The band gap of In2O3 (R-3c) was to be brought to 2.38 eV, within 0.20 eV, by choosing the share of In replaced by Al. Each run used PBE in GPAW 26.7.0. Runs were possible only at 25, 50, 75 and 100 %.

The search started at 75 %, which gave 3.53 eV. The value was above the target. With a single run the direction was unknown, so a second run followed at 100 %, giving 5.76 eV.

The value went the wrong way. The run at 25 %, on the other side, gave 1.63 eV. A straight line through the last two runs reached the target at about 39 %. The nearest available setting, 50 %, gave 2.35 eV. This was close enough to 2.38 eV to end the search. In total it took four runs.